# Tuning the density of LaYO3 (P3m1) by means of the biaxial strain in the (0001) plane

This workflow searches for the biaxial strain in the (0001) plane that brings the density of LaYO3 (P3m1) to 6.348 g/cm³ (tolerance 0.010 g/cm³). Each run is a PBEsol calculation in SIESTA 5.4.2. The permitted settings are fixed at -3.6, -2.4, -1.2 and 0 %, and no other values can be requested.

A first calculation at 0 % returns 6.221 g/cm³. Because stretching a crystal usually lowers its density and the current value is too low, the workflow selects −1.2 % as the next setting. It returns 6.284 g/cm³. Drawing a straight line through the two most recent points suggests about −2.4 %. The closest setting that can be used is −2.4 %, yielding 6.350 g/cm³. With this value inside the tolerance, the workflow finishes.